The aim is to find, among 15 crystals that contain copper, one with a Debye temperature of 227.06 K, within 10.00 K. We calculate the Debye temperature for one candidate at a time with SevenNet-l3i5 in SevenNet 0.13.0.

The mean atomic mass is already known for every candidate and is listed below.

| candidate | structure | mean atomic mass (u) |
|---|---|---|
| AlGa3Cu4O8 | C2/m | 38.65 |
| LaAl2Cu3O6 | C2/m | 39.96 |
| Sc2V2CuIr | P4/mmm | 74.59 |
| Al3CuIr | P3m1 | 67.34 |
| AlCoNiCu | I-4m2 | 52.04 |
| NiCu2Ir | P4mm | 94.50 |
| YCu2SiGe | I4mm | 63.34 |
| InCu3O2 | R-3m | 56.24 |
| NaCuAs | P6_3/mmc | 53.82 |
| In2CuSn2 | C2/c | 106.12 |
| CoCu2Ag | R3m | 73.47 |
| Cs2CuPBr6 | P4/mmm | 83.98 |
| Ga2CuAgTe2SeS | P1 | 84.64 |
| InCuAgPt | Pmmm | 120.33 |
| CoCuPt | P3m1 | 105.85 |

Since earlier results for crystals that contain copper show a higher mean atomic mass mostly going with a lower Debye temperature, the search follows that pattern when choosing candidates. Starting with Cs2CuPBr6, we get 185.48 K. That is too low, so next comes a crystal with a lower mean atomic mass: CoCu2Ag, at 73.47 u. It gives 302.95 K. The result is above the target, so the next candidate should have a higher mean atomic mass. Sc2V2CuIr, with 74.59 u, comes out at 261.52 K. No match this time. For the target (227.06 K), the results and the selection rule point to a mean atomic mass somewhere between 74.59 u and 83.98 u, and none of the candidates left to try lies there. Closest so far: Sc2V2CuIr, with 261.52 K.